I want to find the strain along [001] under uniaxial stress at which CaSiO3 (cubic perovskite) has a band gap of 4.796 eV, within 0.010 eV. For this, I run r2SCAN calculations in VASP. My calculations are restricted to the settings -4.5, -3, -1.5 and 0 %, so I cannot evaluate any value in between.

I begin with a run at -1.5 % and obtain 4.872 eV. The result exceeds the target. To see which way to move, I make a second run at -3 %, which gives 4.955 eV. A straight line through the last two runs reaches the target at about -0.1 %. The nearest available setting is 0 %, which gives 4.801 eV. The result lies within the tolerance. I end the search after three runs.